Which of these 14 crystals that contain barium has a volume per atom of 21.1 Å³, within 1.0 Å³? We find out by running PBE in VASP on one candidate at a time. We start with what we have, the mean atomic mass of every candidate:

| candidate | structure | mean atomic mass (u) |
|---|---|---|
| Ba2ZnS3 | P-6 | 73 |
| BaSrZrSnO6 | F-43m | 53 |
| Ba3Al3SiGe2 | R32 | 74 |
| K2Ba3Ca3 | R3m | 76 |
| BaFe2SnO6 | P4/mmm | 46 |
| Ba2ZrRuO6 | P4/mmm | 56 |
| BaMn9As5 | P6_3/mmc | 67 |
| Ba4Fe2CuBi8 | I-42m | 160 |
| Cs4BaBr6 | R-3c | 104 |
| Ba3ZrTi2O9 | Pmm2 | 50 |
| Ba2ClOF | Cmme | 69 |
| BaMgTeSe | R3m | 92 |
| BaFe9Ge2 | I4_1/amd | 65 |
| Ba2HfReO6 | P4/mmm | 74 |

Here the mean atomic mass helps us. For crystals that contain barium, earlier results show that a higher mean atomic mass mostly means a larger volume per atom, so we pick candidates accordingly.

The first candidate is BaMn9As5, which gives 15.9 Å³. The result is below the target, so we go for a higher mean atomic mass. With K2Ba3Ca3, at 76 u, we get 56.4 Å³. The linear estimate from our last two results points to a mean atomic mass of about 68 u. We take Ba2ClOF, nearest at 69 u, and get 27.3 Å³. So here is where the search ends. The results so far and the rule we follow put the mean atomic mass we want between 67 u and 69 u, but none of the untried candidates falls in that window. The closest we get is BaMn9As5's, at 15.9 Å³.